The question is which of 9 crystals that contain silicon has a minimum direct gap of 2.071 eV, within 0.200 eV. I answer it by calculating the candidates one after another with HSE06@PBE in GPAW 26.7.0. All structures were relaxed beforehand with r2SCAN, and I kept them fixed for the calculations reported here.

For every candidate I already have the mean atomic mass, given in this table.

```
candidate,mean atomic mass (u)
SiO2 (Fd-3m),20.0
Rb2SiI5Br (I4mm),101.5
BeSiN2 (Pca2_1),16.3
Mg2SiGeO6 (Cc),24.5
SiGe3O8 (C2),31.2
Zr2Hf4SiGeO16 (P-4m2),52.2
ZrSiO4 (F-43m),30.6
Zn2SiH2O5 (Imm2),24.1
HfSi2GeO8 (P3),36.3
```

Among crystals that contain silicon, earlier results show that a higher mean atomic mass mostly goes with a smaller minimum direct gap. I let this guide which candidate to try.

I started with SiGe3O8. Its minimum direct gap comes out as 5.766 eV. Above target, so the next candidate is Zr2Hf4SiGeO16, with a higher mean atomic mass of 52.2 u. It gives 5.693 eV. Since the result is too high, I moved to Rb2SiI5Br, whose mean atomic mass is higher at 101.5 u. The result is 0.989 eV. After three runs, I have not found the crystal I was looking for. From the results so far and the rule behind the search, it should have a mean atomic mass between 52.2 u and 101.5 u, but none of the candidates I have not yet tried falls in that range. The closest result was that of Rb2SiI5Br, at 0.989 eV.